**Finding the pressure that gives BaGe3SnO9 (P-6c2) a chosen lattice parameter a**

For BaGe3SnO9 (P-6c2), the pressure is sought at which the lattice parameter a comes to 6.6228 Å (within 0.0200 Å). The runs use PET-MAD-S 1.6 in UPET. Only the settings 0, 4, 8 and 16 GPa are available for runs.

At 0 GPa the first run gives 6.9297 Å. The result so far is too high. As pressure usually shortens the lattice parameters, the search moves to 4 GPa, which yields 6.8332 Å.

A straight line through the last two runs reaches the target at about 12.7 GPa. The nearest available setting is 16 GPa, which gives 6.6153 Å. The run at 16 GPa gives 6.6153 Å and meets the target. In all, three runs were needed.